## Selecting from crystals of space group P-62m by density

The target is a density of 7.075 g/cm³, with a tolerance of 0.300 g/cm³. We compute candidates from 11 crystals of space group P-62m one after the other, using r2SCAN in GPAW. The candidates and their known mean atomic mass are:

```
candidate  mean atomic mass (u)
MnFeBi                      107
MnFeP                        47
MnFeAs                       62
V10Si3Ge3                    51
RbO                          51
GaIn2                       100
HfRhGe                      118
HfRhSi                      103
MnFeSb                       78
K5LiSe3                      49
TiNiGe                       60
```

For crystals of space group P-62m, earlier results link a higher mean atomic mass with a higher density in most cases. The next choice relies on this.

We begin with HfRhGe and find 11.967 g/cm³.

Since the result is too high, we go to a lower mean atomic mass: MnFeSb, at 78 u, gives 7.857 g/cm³.

Drawing a straight line through the last two results, we expect the target at a mean atomic mass of about 70 u. The nearest candidate left is MnFeAs (62 u), which yields 7.783 g/cm³.

This is too high, so we take a crystal with a lower mean atomic mass next: V10Si3Ge3, whose mean atomic mass is 51 u. It gives 6.207 g/cm³.

The last two results define a line that meets the target at a mean atomic mass of roughly 57 u. We choose TiNiGe, with 60 u, and get 7.241 g/cm³.

That is within the tolerance, so the search has found its crystal.